The task is to find, among 10 crystals of space group Pm, a crystal whose band gap is 1.259 eV within 0.200 eV. We use GLLB-SC in GPAW and calculate one candidate after the other. Before these calculations, all structures were relaxed with LDA. The following table gives the known mean atomic mass for each candidate.

| candidate | mean atomic mass (u) |
|---|---|
| Zn5Cd2HgS8 | 63 |
| Mg3Cd4HgTe8 | 109 |
| Zn5CdHg2Te8 | 116 |
| MgCd2HgTe4 | 120 |
| Zn5Cd3S8 | 58 |
| Mg3Cd4HgSe8 | 85 |
| Mg3Cd4HgS8 | 61 |
| Zn5Hg3S8 | 74 |
| Si5GeN8 | 23 |
| ZrTi3O8 | 30 |

We pick candidates with one trend in mind. In earlier results for crystals of space group Pm, a higher mean atomic mass mostly came with a smaller band gap.

1. For Mg3Cd4HgTe8, our first candidate, the calculation gives 1.782 eV.
2. We need a lower result, which points to a higher mean atomic mass. MgCd2HgTe4, with 120 u, gives 1.295 eV.

The result is within the tolerance, and this crystal is the one the search was after.